The question taken up next concerns Al2Ga3InAs6 (P31m): which share of As replaced by N gives it a longitudinal speed of sound of 6.86 km/s, to within 0.10 km/s? It is settled by calculations with PBEsol in the unnamed code. Calculations are available at 33.3, 66.7, 83.3 and 100 % and at no other settings.

The first run, at 66.7 %, gives 6.31 km/s. This is too low. Since a single run does not show in which direction to move, a second run is made at 33.3 %. It gives 5.48 km/s.

Fitting a straight line to the last two runs gives an estimate of about 89 % for the target. With 83.3 % as the nearest available setting, the result is 6.88 km/s. The target of 6.86 km/s is thereby met within the tolerance, after three runs in all.

The complete sequence of runs, as carried out, is summarised in the following table.

| share replaced (%) | longitudinal speed of sound (km/s) |
|---|---|
| 66.7 | 6.31 |
| 33.3 | 5.48 |
| 83.3 | 6.88 |